# Selecting from films that contain sodium by electron affinity

Target: an electron affinity of 0.97 eV ± 0.06 eV, sought among 9 films that contain sodium. Each candidate is a separate HSE06@PBE calculation in GPAW. Geometry relaxation was done separately with PBE, and the resulting structures were used as they stood. Previous calculations supply the band gap of each candidate, shown in the table that follows.

```
candidate         crystal structure                    film  band gap (eV)
CsNa2BO3(100)                  Pmmn                  14.7 Å          3.689
Na2LiGaAs2(110)                Cmce                   9.2 Å          1.303
NaLiCl2(110)                      –  8 Å, Li at the surface          5.828
CsNaCl2(11-20)                 R-3m                  11.1 Å          5.417
Na3Li3Sb2(11-20)               P3m1                   7.6 Å          1.234
Na3HF2(100)                    C2/m                  10.0 Å          4.468
Na2SO4(001)                    Fddd                  15.6 Å          6.487
NaF(001)                  rock salt                   7.0 Å          7.608
Na3Sb(10-10)               P6_3/mmc                   4.6 Å          0.851
```

Earlier work on films that contain sodium suggests that their band gaps and electron affinities mostly move in opposite directions, a larger band gap going with a smaller electron affinity. That guided the selection here.

A first calculation for Na3Li3Sb2(11-20) returns 2.50 eV.

With the result too high, the next choice is Na2SO4(001), which has a larger band gap (6.487 eV). The calculation gives 1.88 eV.

As the result exceeds the target, the next candidate has a larger band gap. NaF(001) (7.608 eV) yields 0.99 eV.

The search ends with this crystal, whose result is within the tolerance.